## YPbPS (P4/mmm): finding the biaxial strain in the (001) plane that gives a chosen density

I looked for the biaxial strain in the (001) plane at which YPbPS (P4/mmm) has a density of 5.835 g/cm³, allowing 0.020 g/cm³ either way, and used SevenNet-0 in SevenNet for every run. Runs can be done at -1.2, 0, +1.2 and +2.4 % and at no other setting.

I began with a run at 0 % and got 6.079 g/cm³. The current value is too high. Stretching a crystal usually lowers its density, so I chose +1.2 % as the next setting. It gave 5.959 g/cm³. A straight line through the last two runs reaches the target at about +2.4 %. The nearest setting available is +2.4 %, and it gave 5.845 g/cm³. Since this lies within the tolerance, no further runs were needed. The search took three runs in total.